**Volume per atom of SiGeO4 (Cmmm) as a function of pressure**

The aim is to find the pressure at which the volume per atom of SiGeO4 (Cmmm) reaches 8.771 Å³, within 0.010 Å³. This is determined with rigid-ion Morse calculations in LAMMPS. Runs are available at 0, 2, 4, 6 and 8 GPa and at no intermediate or further settings.

The first run, at 0 GPa, gives 8.868 Å³. So far the result is too high. From physics, pressure lowers the volume per atom. Accordingly, 2 GPa was run next, and it gave 8.808 Å³.

A straight line through the last two runs reaches the target at about 3.2 GPa. The nearest available setting is 4 GPa, which gives 8.751 Å³. Since 2 GPa and 4 GPa are neighbours and their results bracket 8.771 Å³ without either falling within the tolerance, no setting satisfies the search. The nearest result, 8.751 Å³, belongs to 4 GPa. By linear interpolation the target would be reached at about 3.3 GPa.

For reference, the runs described above are collected in the table below in the order in which they were made.

| pressure (GPa) | volume per atom (Å³) |
|---|---|
| 0 | 8.868 |
| 2 | 8.808 |
| 4 | 8.751 |